Problem: at which strain along [100] under uniaxial stress does the transverse strain of WMoSe4 (P2_1/m) reach −0.8 %, to within 0.1 %? We answer this with PBE+D3(BJ) calculations in GPAW 26.7.0. Keep in mind that calculations are available only at -2.4, -1.2, +1.2 and +2.4 %, so the answer has to be one of these settings.

A first run at −2.4 % gives 0.8 %. So far the result is too high. Recall that a crystal that is stretched in one direction usually shrinks across it. Following that, we try +1.2 % next and obtain −0.3 %. A straight line through the last two runs reaches the target at about +2.8 %. The nearest available setting is +2.4 %, which gives −0.8 %. The result lies within the tolerance, and we are done.